### Volume per atom of WSeS (P-3m1) as a function of strain along [11-20] under uniaxial stress

For WSeS (P-3m1), the volume per atom depends on strain along [11-20] under uniaxial stress. Which value gives 18.856 Å³, within 0.020 Å³? PBE+D3(BJ) calculations in VASP 6.6.1 decide. For this search, the available settings are -1, 0, +1 and +2 %. Values in between cannot be calculated.

The first run, at 0 %, gives 18.614 Å³. Here the result is too low. It is known that stretching a crystal usually gives it more volume. Following this, we try +2 %. It yields 18.858 Å³. The result matches 18.856 Å³ within the tolerance. We stop here.